Our goal is an elastic constant C11 of 188.9 GPa, within 10.0 GPa, among 16 crystals of space group R-3m. We compute the elastic constant C11 of one candidate after another with PBEsol in VASP 6.6.1.

The next table collects the mean nearest-neighbour distance for each candidate, as found in earlier calculations.

| candidate | mean nearest-neighbour distance (Å) |
|---|---|
| InOF | 2.21 |
| Ca2PCl | 2.85 |
| ScInN2 | 2.26 |
| Ti2CO | 2.11 |
| RbYO2 | 2.45 |
| LiYSe2 | 2.80 |
| ScTlSe2 | 2.83 |
| Y2ScAlN4 | 2.26 |
| RbLuSe2 | 2.95 |
| Ta2Al3Ni | 2.58 |
| GaCuO2 | 1.88 |
| Cs2Pb2O3 | 2.46 |
| Al3GaAg4O8 | 1.97 |
| RbLaO2 | 2.58 |
| TiTaC2 | 2.18 |
| Nb2AlN | 2.35 |

Earlier results for crystals of space group R-3m show that those with a larger mean nearest-neighbour distance mostly have a lower elastic constant C11. We use this to guide the choice.

We begin the search with Cs2Pb2O3 and obtain 60.8 GPa.

We need a higher value, so we choose TiTaC2, with a smaller mean nearest-neighbour distance of 2.18 Å. Its result is 591.6 GPa.

A linear estimate from the last two results points to a mean nearest-neighbour distance of about 2.39 Å. We take Nb2AlN, at 2.35 Å the closest remaining candidate, and obtain 226.4 GPa.

The last two results, on a straight line, place the target at a mean nearest-neighbour distance near 2.37 Å. RbYO2 lies closest with 2.45 Å and gives 192.4 GPa.

The result lies within the tolerance of the target, which makes this the crystal we seek.